Calculations with PBEsol in GPAW serve to find the pressure at which the mean nearest-neighbour distance of BeSe (NiAs type) equals 2.379 Å within 0.003 Å. Runs could be performed at 0, 2, 4, 6 and 8 GPa and at no other settings.

The search starts at 0 GPa, which gives 2.440 Å.

Since pressure usually brings the atoms closer together and the present value is too high, 4 GPa is the natural next setting. It yields 2.408 Å.

A linear estimate from the last two runs puts the target near 7.6 GPa. The closest setting available is 8 GPa, which gives 2.381 Å.

This is close enough to the target, and three runs suffice.

In order of execution, the runs are as follows.

<table>
<tr><th>pressure (GPa)</th><th>mean nearest-neighbour distance (Å)</th></tr>
<tr><td>0</td><td>2.440</td></tr>
<tr><td>4</td><td>2.408</td></tr>
<tr><td>8</td><td>2.381</td></tr>
</table>